The question here is at which thickness of a film with (001) faces the mean nearest-neighbour distance of MgZn2 (C2/c) reaches 2.7394 Å, within 0.0007 Å. We answer it with r2SCAN calculations in VASP 6.6.1. The settings available for a run are 4.8, 7.2, 9.6 and 12.1 Å, and nothing in between.

At 7.2 Å, the first calculation comes out at 2.7328 Å.

Since the result falls short and a single run shows no direction, we check 9.6 Å as well. There the value is 2.7317 Å.

The last step went the wrong way, so we turn around and try 4.8 Å, on the other side. It gives 2.7398 Å.

This is within the tolerance of the target, so the search stops here.